**A crystal with a chosen ionisation energy among films with (11-20) faces that contain oxygen**

I looked for a crystal with an ionisation energy of 4.85 eV, within 0.09 eV, among 14 films with (11-20) faces that contain oxygen, working through them one at a time with PBE in GPAW 26.7.0. Before these calculations, the structures were relaxed with PBEsol. Earlier calculations give the band gap for every candidate, and I have collected these in the following table.

| candidate | crystal structure | film | band gap (eV) |
|---|---|---|---|
| Al2CO(11-20) | R3m | 8.1 Å | 0.180 |
| Al2O3(11-20) | R-3c | 4.8 Å | 2.940 |
| AlGaO3(11-20) | R3c | 4.9 Å | 2.008 |
| Al3GaO6(11-20) | R-3 | 9.7 Å | 3.184 |
| Zn5Cd3Sn2O10(11-20) | – | 8 Å, Sn at the surface | 1.394 |
| Zn5Si5C5S3O2(11-20) | – | 8 Å, O at the surface | 0.536 |
| MgZnCdO3(11-20) | P3m1 | 10.0 Å | 1.173 |
| MgZn3O4(11-20) | P3m1 | 8.1 Å | 1.694 |
| CaHfO2F2(11-20) | R3m | 7.4 Å | 4.161 |
| LiNbO3(11-20) | R3c | 10.3 Å | 2.977 |
| BeO(11-20) | wurtzite | 10.8 Å | 6.811 |
| TiO2(11-20) | P6_222 | 9.5 Å | 2.924 |
| AlInCO(11-20) | P3m1 | 3.4 Å | 0.507 |
| Mg2Zn5Cd3O10(11-20) | – | 8 Å, Mg at the surface | 1.194 |

For films with (11-20) faces that contain oxygen, earlier results show the band gap and ionisation energy mostly rise together: where the band gap is larger, the ionisation energy is mostly higher as well. That guided the choice.

1. For MgZn3O4(11-20), the first one I calculated, the result was 5.88 eV.
2. This was too high, which called for a smaller band gap. I chose Al2CO(11-20) at 0.180 eV, and the result was 4.85 eV.

That makes this crystal the one being looked for, and the search stops here.